To identify which of 12 crystals of space group Pm that contain molybdenum reaches a mean nearest-neighbour distance of 2.687 Å within 0.020 Å, the mean nearest-neighbour distance is calculated candidate by candidate with r2SCAN as implemented in VASP 6.6.1.

Each candidate's mean atomic mass, already known, is given in the table below.

```json
[
  {"candidate": "Hf2TiMoSi4", "mean atomic mass (u)": 77},
  {"candidate": "Pt2WMo", "mean atomic mass (u)": 167},
  {"candidate": "W3MoSi7Ge", "mean atomic mass (u)": 76},
  {"candidate": "Ta4NbMo3C4", "mean atomic mass (u)": 96},
  {"candidate": "Nb2Mo2SeS5", "mean atomic mass (u)": 62},
  {"candidate": "W3MoSi6Ge2", "mean atomic mass (u)": 80},
  {"candidate": "HfTi2MoSi8", "mean atomic mass (u)": 50},
  {"candidate": "TiNb2MoS8", "mean atomic mass (u)": 49},
  {"candidate": "IrRu2MoO8", "mean atomic mass (u)": 52},
  {"candidate": "TiNbMo2Si8", "mean atomic mass (u)": 46},
  {"candidate": "AlW2Mo3", "mean atomic mass (u)": 114},
  {"candidate": "HfTiMoN3", "mean atomic mass (u)": 61}
]
```

Among crystals of space group Pm that contain molybdenum, a higher mean atomic mass has been found in earlier results to go mostly with a larger mean nearest-neighbour distance, and the selection was guided accordingly.

Calculation of IrRu2MoO8 as the first candidate yields 1.943 Å. To raise the result, a crystal with a higher mean atomic mass is selected: Pt2WMo (167 u). Its calculation yields 2.740 Å. To lower the result, a crystal with a lower mean atomic mass is selected: AlW2Mo3 (114 u). Its calculation yields 2.698 Å. This crystal is therefore the one that was sought, and the search was concluded after three runs.